Consider GaInAsN (P3m1). Calculations with PBEsol in SIESTA 5.4.2 are used to find the biaxial strain in the (11-20) plane at which its in-plane stress equals 0.8 GPa, to within 0.2 GPa. Only the settings -1, -0.5, +0.5 and +1 % are open to calculation, so the search proceeds over this list alone.

Starting at +1 %, we find 1.5 GPa. So far the value is too high. Since more stretching needs more tensile stress, the next setting should lie on the side that corrects this, and we therefore try +0.5 %, which gives 0.8 GPa. This falls within the tolerance, and with it the search ends after two runs in all.